Setting the volume per atom of TaNb2VO10 (Pm) through control of pressure

The aim is to find the pressure that brings the volume per atom of TaNb2VO10 (Pm) to 12.850 Å³ within 0.050 Å³, using PBE calculations performed in VASP 6.6.1. The available runs are restricted to the settings 0, 1.5, 3, 4.5 and 6 GPa.

The initial run is made at 0 GPa and gives 13.565 Å³. The last value was too high. Because pressure lowers the volume per atom, the search continued at 1.5 GPa, where the value is 13.416 Å³. From the last two runs, a linear estimate puts the target at approximately 7.2 GPa. The next run is therefore at 6 GPa, the nearest setting available, and gives 12.478 Å³. Drawing a straight line through the two most recent results gives about 4.2 GPa for the target. The run at 4.5 GPa, the nearest available setting, gives 12.847 Å³. This lies within the tolerance, and the search is complete after four runs.